This section determines the biaxial strain in the (100) plane that brings the band gap of Na2Zn2O3 (P2_1/c) to 1.13 eV within 0.01 eV. The calculations use PBEsol+D3(BJ) in GPAW. The crystal structures used here come from an earlier relaxation with r2SCAN. We can run the calculation only at -3.6, -2.4, -1.2 and 0 %.

We start the search at 0 %, which gives 1.07 eV.

An extreme setting starts the search, and its result falls short of the target. This leaves candidates on one side only. Among them, −2.4 % comes next and gives 1.13 eV. The result is close enough to the target of 1.13 eV, so no further run is needed.